The question is which of 13 crystals that contain aluminium has a maximum zone-centre phonon frequency without LO shift equal to 686.15 cm⁻¹ to within 20.00 cm⁻¹. Candidates are calculated one after another with SevenNet-0, using SevenNet 0.13.0.

The candidates and their mean nearest-neighbour distance, as obtained in earlier calculations:

| candidate | mean nearest-neighbour distance (Å) |
|---|---|
| AlIn4As5 (I-4) | 2.5844 |
| Sc6AlInN8 (C2/m) | 2.1886 |
| MnAlInCu (P4mm) | 2.6414 |
| Al2Ga5SbAs6 (R3m) | 2.4898 |
| AlTlAsP (P3m1) | 2.5087 |
| BaLaAlO4 (I4mm) | 2.1448 |
| BaAl2SnO6 (Imm2) | 2.0035 |
| YAlO3 (Imma) | 1.9780 |
| SrAl2PbO6 (R32) | 2.0115 |
| Mn5Al2 (R-3m) | 2.4236 |
| Ti2Al2NiCu2Pt (P-4m2) | 2.6008 |
| Al4CoNi2Ru (R-3m) | 2.4920 |
| Al3AuAs2Se2 (P-4m2) | 2.4878 |

Selection rule, valid for crystals that contain aluminium: a larger mean nearest-neighbour distance mostly indicates a lower maximum zone-centre phonon frequency without LO shift, according to earlier results.

The search begins with Al3AuAs2Se2, which gives 333.79 cm⁻¹. Since the value falls short of the target, the search moves to a smaller mean nearest-neighbour distance. BaAl2SnO6, at 2.0035 Å, gives 749.04 cm⁻¹. Joining the last two results by a straight line gives a mean nearest-neighbour distance of about 2.0768 Å for the target. The closest candidate left is SrAl2PbO6, at 2.0115 Å, which yields 687.46 cm⁻¹. This crystal is the one sought, and the search ends.